Adjusting the volume per atom of MgZn2Ag (Heusler) by pressure

The question for MgZn2Ag (Heusler) is at which pressure its volume per atom reaches 15.173 Å³, within 0.090 Å³. We answer it with PET-MAD-S 1.6 calculations in UPET. We cannot choose the setting freely, because runs are possible only at 0, 4, 8 and 12 GPa.

The search begins at 0 GPa, where the value is 15.928 Å³. Our current result is too high. We know from physics that pressure lowers the volume per atom. This points to 4 GPa as the next setting, and the calculation gives 15.189 Å³. With this value inside the tolerance, the search is complete after two runs.